### Tuning the lattice parameter c of Li2TiCoO4 (C2/m) through the share of Li replaced by Ni

Which share of Li replaced by Ni puts the lattice parameter c of Li2TiCoO4 (C2/m) at 5.079 Å, allowing 0.005 Å either way? Runs with PBE in the unnamed code provide the answer. Runs were possible at a fixed set of values, namely 0, 8.33, 12.5 and 25 %.

A first run at 25 % returns 5.069 Å.

Starting at one end of the range gave a value below the target. The search can now only go in one direction. It continues with 12.5 %. The result there is 5.094 Å. No setting hits the target. The results for 12.5 % and 25 %, two neighbouring settings, bracket 5.079 Å. Both miss by more than the tolerance. The nearest is 25 %, which gives 5.069 Å. Drawing a straight line between the two results puts the target at roughly 20.0 %.